At which thickness of a film with (11-20) faces does the surface energy of Si2GeC (P3m1) reach 0.36 J/m², within 0.02 J/m²? You answer this with PET-OMat-S calculations in UPET. For this task, you pick your runs from 5.1, 6.8, 8.5 and 10.3 Å and from nothing else.

The search begins at 10.3 Å, which gives 0.18 J/m². The first value is too low, and the setting behind it already lies at the edge of the range. The remaining candidates all lie on one side, and 6.8 Å comes next. It yields 0.36 J/m². With this result the search is complete.